At which share of Mg replaced by Zn does the electronic permittivity of Mg2SeS (I-42d) come to 4.52, within 0.10? This was determined from PBEsol calculations in the unnamed plane-wave code. Only the settings 0, 25, 50, 75 and 100 % are accessible in the present set of runs.

We started at 100 %, which gives 6.74. 50 % was tried next, because the first run, made at the end of the range of settings, gave a value that was too high and left candidates on one side only. It gave 5.46. A straight line through the last two runs reaches the target at about 13 %. The nearest available setting, 25 %, gives 4.94. At 0 %, the setting closest to the linear estimate of 5 %, the result is 4.47. The result agrees with the target of 4.52 within the tolerance, so the search stopped here.